# Finding the pressure that gives Ga4Bi2SbP (I-42m) the wanted change in volume per atom

We want the pressure at which Ga4Bi2SbP (I-42m) has a change in volume per atom of -1.8 %, within 0.1 %. The calculations for this are done with PBEsol in VASP. The available settings are 0.5, 1, 1.5 and 2 GPa, and runs can only be done at these values.

The first run, at 1.5 GPa, gives -2.7 %.

We are below the target, and one run is not enough to know the direction. So the next run is at 2 GPa, and it gives -3.5 %.

If we draw a straight line through the last two results, it hits the target at about 0.94 GPa. We run the nearest available setting, 1 GPa, and get -1.8 %.

That is close enough to the target of -1.8 %, so the search stops here after three runs.